# How share of Si replaced by Sn controls the volume per atom of Si (diamond)

Calculations in GPAW with PBE are used here. They should find the share of Si replaced by Sn at which Si (diamond) reaches a volume per atom of 20.3 Å³, within 0.6 Å³. Only a limited set of settings is available. It consists of 0, 12.5, 62.5, 75 and 100 %.

At 100 %, the first run gives 36.5 Å³. The first run used the setting at one end of the range. Its result was too high. Only settings on one side remain, so 75 % comes next. It gives 31.9 Å³. Draw a straight line through the last two results. It hits the target at about 12 %. We run the nearest setting, 12.5 %, and get 22.1 Å³. Next comes a linear estimate. The last two runs point to about 1 %. At 0 %, the closest setting, the result is 20.5 Å³. This is within the tolerance. The search ends.